**Finding a crystal with a given volume per atom among crystals of space group P-4m2**

The task was to identify, among 16 crystals of space group P-4m2, a crystal with a volume per atom of 15.189 Å³ ± 0.900 Å³. I calculated candidates one by one using TM in VASP.

For every candidate, the mean atomic mass was known beforehand. It is listed below.

| candidate | mean atomic mass (u) |
|---|---|
| Zn3CdO4 | 47 |
| ZnPbTe2 | 132 |
| ZnHgSe2 | 106 |
| In2Au2SnSb | 144 |
| Ga3CuAs2Se2 | 73 |
| Zn3CdSe4 | 78 |
| Ga2BiSb | 118 |
| B2PN | 17 |
| MgHgSe2 | 96 |
| In2Cu2SnSb | 100 |
| B2AsP | 32 |
| MgCdS2 | 50 |
| Ga3AuAs2Se2 | 89 |
| B2SbP | 44 |
| Si2GeC | 35 |
| HgPbSe2 | 141 |

I guide the choice by a trend seen in earlier results for crystals of space group P-4m2: those with a higher mean atomic mass mostly have a larger volume per atom.

I began with In2Au2SnSb, whose volume per atom I calculated as 24.166 Å³. The result is above the target. Next came MgHgSe2, with a lower mean atomic mass of 96 u, which gave 27.532 Å³. Contrary to the rule of thumb, MgHgSe2 lies further from the target. The mean atomic mass is evidently not all that counts, and I went on with further candidates. Since the value exceeds the target, I took B2AsP, whose mean atomic mass is lower at 32 u. The result was 12.443 Å³. From a straight line through the last two results, the target lies at a mean atomic mass of about 44 u. The run for B2SbP, the nearest remaining candidate at 44 u, gave 14.335 Å³. For B2SbP I obtained 14.335 Å³, which meets the target. In total I needed four runs.